**Nb2CS2 (single layer): choosing the strain along a shortest lattice vector under uniaxial stress to obtain a given mean nearest-neighbour distance**

To find the strain along a shortest lattice vector under uniaxial stress that brings the mean nearest-neighbour distance of Nb2CS2 (single layer) to 2.350 Å within 0.001 Å, a series of PET-OMat-S calculations was run in UPET 0.3.1. Calculations are, however, available only at 0, +1, +2 and +3 %, so the answer must be drawn from these settings alone.

At +2 %, the calculation yields 2.346 Å. This is too low, and a single run does not show in which direction to proceed, so a second run is made at +1 %. It gives 2.350 Å. With the target met to within the tolerance, nothing further is required.